## Which of the crystals with the spinel structure has the wanted minimum direct gap

Among 12 crystals with the spinel structure, one with a minimum direct gap of 1.434 eV is wanted. Results within 0.200 eV count as a match. The minimum direct gap comes from PBEsol calculations in GPAW, done for one candidate after another. We begin with known values. The following table gives the formation energy of each candidate from earlier calculations.

\begin{tabular}{lr}
\hline
candidate & formation energy (eV/atom) \\
\hline
ZnAl2O4 & -2.6712 \\
Zn2SiO4 & -1.9621 \\
Al2GeO4 & -2.3076 \\
In2CdS4 & -0.6512 \\
In2CdSe4 & -0.5295 \\
MgSc2S4 & -1.8426 \\
ZnAl2S4 & -1.0822 \\
CaAl2S4 & -1.3041 \\
MgAl2O4 & -3.0202 \\
Mg2SiO4 & -2.8040 \\
ZnIn2Se4 & -0.5307 \\
In2HgS4 & -0.5346 \\
\hline
\end{tabular}

We use a trend to guide the search. For crystals with the spinel structure, earlier results link a higher formation energy to a smaller minimum direct gap in most cases.

First, In2HgS4 is calculated. The result is 0.766 eV. The result falls short of the target. The next crystal needs a lower formation energy. ZnAl2S4 fits this with -1.0822 eV/atom. Its result is 2.384 eV. A straight line through the last two results puts the target at a formation energy of about -0.7607 eV/atom. Of the remaining candidates, In2CdS4 comes nearest, with -0.6512 eV/atom. It gives 1.328 eV. This crystal meets the target. No further candidates need to be checked.